Using VASP with PBE, we determine the biaxial strain in the (001) plane at which the density of La2Ga4FeNi (Amm2) comes to 6.845 g/cm³, allowing a tolerance of 0.020 g/cm³. Runs are limited to 0, +1.2, +2.4 and +3.6 %, and no intermediate settings are available.

At +2.4 %, the starting point, the result is 6.638 g/cm³. Physically, stretching a crystal usually lowers its density. As the value so far is too low, the next run was made with +1.2 %, which yields 6.746 g/cm³.

The last two results define a straight line that meets the target at about +0.1 %. At 0 %, the nearest setting available, the value is 6.854 g/cm³. This agrees with the target of 6.845 g/cm³ within the tolerance, and the search ends after three runs.

The table below gives the complete set of runs described here, in chronological order.

| strain (%) | density (g/cm³) |
|---|---|
| 2.4 | 6.638 |
| 1.2 | 6.746 |
| 0 | 6.854 |